## Finding the biaxial strain in the (110) plane that gives In2AsP (P-4m2) the wanted mean nearest-neighbour distance

Question: which biaxial strain in the (110) plane brings the mean nearest-neighbour distance of In2AsP (P-4m2) to 2.6035 Å, within 0.0007 Å? We use GFN1-xTB calculations in tblite 0.8.0 to find out. The available settings are -0.8, 0, +0.8 and +1.6 %. No other values can be used.

At 0 %, the first run gives 2.5947 Å.

The current value is too low. Because stretching a crystal usually moves its atoms apart, the next setting is +0.8 %. This run gives 2.5991 Å.

We draw a straight line through the last two results. It meets the target at about +1.60 %. We run at +1.6 %, the closest setting we have, and get 2.6037 Å.

This lies within the tolerance. The search took three runs.